The change in volume per atom of point defects in crystals that contain sulfur and the search for a given value

Using PBEsol in the unnamed code, I calculated the change in volume per atom for one candidate at a time, to find which of 11 point defects in crystals that contain sulfur reaches -0.928 % within 0.100 %.

For each candidate, the distance to the site's neighbours has been calculated previously and is given in the following table.

| candidate | crystal structure | defect | mean distance to neighbours (Å) |
|---|---|---|---|
| PbSbS2Br | C2/m | Cl-doped, cell of 30 atoms | 2.957 |
| TiS | NiAs type | Cl-doped, cell of 36 atoms | 2.504 |
| Na2PS3 | C2/m | Ca-doped, cell of 36 atoms | 2.832 |
| ThS2 | Pnma | I-doped, cell of 24 atoms | 3.250 |
| Zn7TeSe2S4 | R3m | In-doped, cell of 42 atoms | 2.674 |
| ZnCdSeS | Pmm2 | Al-doped, +0.75% biaxial strain in the (100) plane, cell of 32 atoms | 2.368 |
| ZnGa2S4 | I-4 | Cl-doped, cell of 35 atoms | 2.507 |
| Na2H6SeSO10 | P1 | Pb-doped, cell of 40 atoms | 2.595 |
| ReMoTe2S2 | Imm2 | As-doped, cell of 24 atoms | 2.484 |
| NbSnS2 | P6_3/mmc | N-doped, cell of 32 atoms | 2.128 |
| CoSbS | Pmn2_1 | Mn-doped, cell of 24 atoms | 2.390 |

The search was guided by a trend seen in earlier results for point defects in crystals that contain sulfur, namely that a larger distance to the site's neighbours mostly comes with a larger change in volume per atom.

The first candidate was I-doped ThS2, for which the change in volume per atom came out as 2.748 %. This value is too high. A smaller distance to the site's neighbours was called for, so I chose Al-doped ZnCdSeS, at 2.368 Å, which gave 0.747 %. To bring the value down, the next crystal needed a smaller distance to the site's neighbours. I took N-doped NbSnS2, with 2.128 Å, and the result was -1.353 %. I regret that the search ended without finding a crystal that meets the requirement. By the rule that guided it and by the results obtained, the distance to the site's neighbours of the wanted crystal should fall between 2.128 Å and 2.368 Å. No untried candidate lies in that interval. Of all the crystals computed, N-doped NbSnS2 came closest, with -1.353 %.